**Finding a crystal with a given electron affinity among films that contain indium**

Which of 10 films that contain indium has an electron affinity of 4.742 eV, within 0.050 eV? Calculations in GPAW with HSE06@PBE answer this, one candidate after another. Before these calculations, the structures were relaxed with another method. That method was PBEsol.

The following table lists the band gap of the candidates. Each value is taken from earlier calculations.

```
candidate            crystal structure                    film  band gap (eV)
Ga3InAs2P2(010)                     Cm                   6.0 Å          0.935
GaIn2AsP2(010)                    Imm2                  18.4 Å          1.472
Al2GaInN4(010)                      Cm                   4.8 Å          2.184
Al3Ga2InAs6(010)                    Cm                   6.1 Å          0.836
In2SbP(110)                          –  8 Å, Sb at the surface          0.985
AlIn2Sb3(100)                    I-4m2                   9.1 Å          1.242
GaInTeS(100)                    Pmn2_1                   8.2 Å          0.903
In2SeS(100)                     Pmn2_1                   4.0 Å          1.895
AlGaIn2As4(010)                     Cm                   4.2 Å          2.214
Al5Ga3In2N10(11-20)                  –  8 Å, In at the surface          2.461
```

We use a rule from earlier results for films that contain indium. In these crystals, the electron affinity mostly falls as the band gap rises. So a larger band gap points to a smaller electron affinity.

We start with GaIn2AsP2(010). The calculation gives 3.870 eV. This result is too low. A crystal with a smaller band gap is tried next. That is Al3Ga2InAs6(010), with a band gap of 0.836 eV. It gives 4.746 eV. The search is complete. Al3Ga2InAs6(010) reaches 4.746 eV, within the tolerance.